The strain along [1-100] under uniaxial stress at which GaInSb2 (P3m1) reaches a given uniaxial stress

At what strain along [1-100] under uniaxial stress does the uniaxial stress of GaInSb2 (P3m1) come to 0.6 GPa, within 0.1 GPa? This is answered by calculations with PBE, carried out in VASP. Calculations exist at -2, -1, +1 and +2 %. Settings in between were not run.

Starting at -1 %, the calculation gives -0.6 GPa.
The current value is too low, and more stretching needs more tensile stress. The search therefore moves to +1 %, which gives 0.6 GPa.
Since this falls within the tolerance, the search is complete.